Selecting a crystal with a prescribed density of states near the Fermi level from crystals of space group P2/m that contain sulfur

To find a density of states near the Fermi level of 0.444 states/eV per atom within 0.010 states/eV per atom among 12 crystals of space group P2/m that contain sulfur, the candidates are calculated one by one with rev-vdW-DF2 in CP2K.

Earlier calculations provide the volume per atom for all candidates. These values are collected below.

```
candidate  volume per atom (Å³)
TaPtS4                     19.6
NbSnS4                     22.0
PtReS4                     18.1
TaSnS4                     22.1
ZrSnSe2S2                  24.8
HfNbS4                     20.4
ZrTaS4                     20.4
TaWS4                      18.3
ScNbS4                     20.6
PtWS4                      18.9
TiSnS4                     21.1
PtMoS4                     18.6
```

For crystals of space group P2/m that contain sulfur, earlier results indicate that the volume per atom and the density of states near the Fermi level mostly move in opposite directions: a larger volume per atom tends to accompany a smaller value of density of states near the Fermi level. The choice of candidates follows this.

1. The search starts with TaSnS4, whose density of states near the Fermi level comes out as 0.396 states/eV per atom.
2. Too low a value calls for a smaller volume per atom, so NbSnS4 (22.0 Å³) follows. It gives 0.448 states/eV per atom.

This crystal fulfils the condition, which concludes the search.